We want the biaxial strain in the (001) plane at which Zn2AsBr (P2) has an in-plane stress of -1.13 GPa, give or take 0.10 GPa. The runs below use PBE+D3(BJ) in VASP. The choice is limited to -1.6, -0.8, +0.8 and +1.6 %, so any answer has to be one of those.

A first calculation at +1.6 % comes out at 1.00 GPa. At this point the result is too high. The physics helps here: more stretching needs more tensile stress. So -0.8 % is the sensible next step, and it returns -0.56 GPa. Fitting a straight line to the last two runs suggests -1.68 %. The closest setting on offer is -1.6 %, and the result is -1.14 GPa. So -1.6 % does it, with -1.14 GPa. That took three runs in total.